Screening films with (110) faces for a target electron affinity

In this exercise we look among 10 films with (110) faces for one with an electron affinity of 2.96 eV, within 0.10 eV. The electron affinity is calculated for one candidate at a time with HSE06 in VASP. The structures entering these calculations come from an earlier relaxation with PBEsol.

Before starting, we gather the band gap of each candidate from earlier calculations in the following table.

| candidate | crystal structure | film | band gap (eV) |
|---|---|---|---|
| TiSnS4(110) | – | 8 Å, S at the surface | 1.40 |
| NaHO(110) | P2_1/m | 9.4 Å | 4.26 |
| YVO4(110) | I4_1/amd | 7.5 Å | 4.25 |
| BaTe(110) | rock salt | 7.4 Å | 1.61 |
| GaCuTe2(110) | – | 8 Å, Te at the surface | 1.60 |
| AlN(110) | zinc blende | 6.2 Å | 3.72 |
| VGaS4(110) | Cmcm | 16.9 Å | 1.50 |
| Zn2SO(110) | P4/mmm | 9.5 Å | 1.92 |
| ZrNF(110) | half-Heusler | 7.3 Å | 4.44 |
| LiAlH4(110) | P-43m | 14.2 Å | 4.64 |

Among films with (110) faces, earlier results show that the electron affinity is mostly smaller when the band gap is larger, which gives us a sensible order in which to test the candidates. We start with GaCuTe2(110), whose electron affinity comes out as 3.67 eV. Too high. A crystal with a larger band gap should bring us closer, so we try Zn2SO(110) with 1.92 eV, which gives 4.29 eV. The result for Zn2SO(110) moved away from the target, against the rule of thumb, so the band gap is not all that counts. We continue the search. Since we are above the target, the next candidate should have a larger band gap. We choose AlN(110), whose band gap is 3.72 eV, and get 2.90 eV. This matches the target of 2.96 eV, so the search stops after three runs.